Calculations with PBE in FLEUR, one candidate at a time, are used to find which of 10 crystals of space group F-43m has a density of states near the Fermi level of 0.800 states/eV per atom, allowing 0.020 states/eV per atom. The geometry of each crystal came from an earlier relaxation with r2SCAN, a method other than the one used for the values here. The table below lists the mean atomic mass of each candidate, which is already known.

\begin{tabular}{lr}
\hline
candidate & mean atomic mass (u) \\
\hline
AuHg2Bi & 202 \\
Li2AuSb & 83 \\
Mg2InTl & 92 \\
InAuPdSb & 135 \\
Mg2AlTl & 70 \\
Mg2GaTl & 81 \\
SrNbTlWO6 & 66 \\
KSrNbWO6 & 50 \\
InAuPdBi & 157 \\
InAuPdSn & 134 \\
\hline
\end{tabular}

Earlier results for crystals of space group F-43m offer a useful guide: among them, a higher mean atomic mass mostly goes with a higher density of states near the Fermi level. That pattern shapes the choice of which candidate to try.

The search starts with Mg2InTl, which gives 0.400 states/eV per atom. Being too low, the result points towards a higher mean atomic mass, so InAuPdBi is tried next. Its mean atomic mass is 157 u, and it yields 0.848 states/eV per atom. Following a straight line through the last two points leads to a mean atomic mass of about 150 u. The best match left is InAuPdSb, with 135 u, and the calculation returns 0.790 states/eV per atom. With that, the target of 0.800 states/eV per atom is met within the tolerance, and the search has found its crystal after three runs.